Target longitudinal speed of sound of LaPb3 (Cu3Au type): search over share of Pb replaced by Pd

The longitudinal speed of sound of LaPb3 (Cu3Au type) is to reach 4.463 km/s, within 0.600 km/s, by choice of the share of Pb replaced by Pd. Runs use PET-OMAD-S in UPET 0.3.1. Calculations can be run at 0, 33.3, 66.7 and 100 % only.

A first run at 66.7 % yields 3.121 km/s. This is too low, and one run does not show which way to go. A second run at 0 % gives 2.291 km/s.

The change was in the wrong direction. A run at 100 % yields 5.987 km/s. No available setting gives 4.463 km/s within the tolerance. It falls between the results for 66.7 % and 100 %, and the closer of these is 66.7 %, with 3.121 km/s. Linear interpolation suggests about 82 %.